The aim is to identify, among 12 crystals that contain phosphorus, a crystal with a longitudinal speed of sound within 0.100 km/s of 4.709 km/s. The longitudinal speed of sound is obtained with PBEsol in the unnamed plane-wave code for a single candidate at a time. The table below gives, for each candidate, the volume per atom obtained in earlier calculations.

\begin{tabular}{lr}
\hline
candidate & volume per atom (Å³) \\
\hline
Ga4SbAs2P (P3m1) & 23.4 \\
Al2Ga2Sb3P (Cmm2) & 26.5 \\
Ga6Sb2AsP3 (P3m1) & 23.2 \\
Al6SbP5 (P3m1) & 21.7 \\
MgSiP2 (I-42d) & 20.7 \\
AlP (rock salt) & 16.0 \\
Ga5AsP4 (Imm2) & 20.6 \\
Ga4SbAsP2 (I-42m) & 22.6 \\
AlInBP3 (Cm) & 18.4 \\
GaPd5P (P4/mmm) & 14.5 \\
Al2In4AsP5 (Pmm2) & 24.0 \\
InHgPSe (R3m) & 26.9 \\
\hline
\end{tabular}

The selection is guided by a trend found earlier for crystals that contain phosphorus: those with a larger volume per atom tend to have a lower longitudinal speed of sound.

The first candidate is AlInBP3, for which the longitudinal speed of sound comes out as 6.712 km/s. As the result exceeds the target, the next candidate should have a larger volume per atom. Al2In4AsP5, with 24.0 Å³, gives 5.241 km/s. A straight line through the last two results places the target at a volume per atom of about 26.0 Å³. Of the remaining candidates, Al2Ga2Sb3P comes nearest (26.5 Å³), and it gives 4.715 km/s. Since this result is within the tolerance, the crystal in question is the one looked for.